# Finding a crystal with a target volume per atom among crystals of space group I-4

Among 13 crystals of space group I-4, find one with a volume per atom of 21.82 Å³ (tolerance 0.60 Å³). Calculations: PBEsol in VASP 6.6.1, one candidate per run. Candidates and their known mean atomic mass:

| candidate | mean atomic mass (u) |
|---|---|
| GaCdSbS4 | 61.73 |
| AlGaHgS4 | 60.79 |
| Ga2CdS4 | 54.30 |
| Ge5SnPb4 | 131.07 |
| CsLaAu4O8 | 84.84 |
| MgCu2SnTe4 | 97.56 |
| MgCdSi2As4 | 61.57 |
| ZrHfTiSiO8 | 39.47 |
| CdCu2SiTe4 | 97.25 |
| TiHg2Se4 | 109.28 |
| InCdSbS4 | 68.18 |
| AlCdSbS4 | 55.63 |
| BeAg2SiS4 | 47.63 |

Going by past results for crystals of space group I-4, those with a higher mean atomic mass mostly show a larger volume per atom, and the candidate is chosen accordingly.

CdCu2SiTe4 goes first and gives a volume per atom of 27.43 Å³.

Above the target. A lower mean atomic mass is tried with InCdSbS4 (68.18 u), which gives 26.26 Å³.

Since the value is too high, the next candidate is BeAg2SiS4, whose mean atomic mass is lower (47.63 u). Result: 18.55 Å³.

Joining the last two results by a straight line, the target falls at a mean atomic mass of about 56.35 u. Next is AlCdSbS4, at 55.63 u: 24.56 Å³.

A straight line through the last two results puts the target at a mean atomic mass of about 51.98 u. Closest among those left is Ga2CdS4 (54.30 u), which gives 22.14 Å³.

It matches 21.82 Å³, which ends the search after five runs.